Target: a density of states near the Fermi level of 0.365 states/eV per atom for Ta2Nb2TeC2S (Pmm2), within 0.005 states/eV per atom. The setting varied is strain along [010] under uniaxial stress, and the density of states near the Fermi level is calculated with PBE using VASP. Runs are available only at 0, +1, +2 and +3 %.

A first calculation at 0 % returns 0.396 states/eV per atom. Too high at the extreme setting means every candidate left lies on one side of it. The next run uses +2 % and returns 0.329 states/eV per atom. A straight line through the last two runs reaches the target at about +0.9 %. The nearest available setting is +1 %, which gives 0.363 states/eV per atom. Since this is within tolerance, the search ends after three runs.